At what pressure does the volume per atom of GeO2 (rutile) reach 9.31 Å³, within 0.01 Å³? Calculations with rigid-ion Morse in LAMMPS answer the question. Runs were possible at a fixed set of values, namely 0, 3, 6 and 9 GPa.

The search begins at 0 GPa, which gives 9.40 Å³. The value stands too high at this point. Because pressure lowers the volume per atom, the right move is clear. The search goes to 3 GPa. There it finds 9.31 Å³. This meets the target closely enough, and the search ends.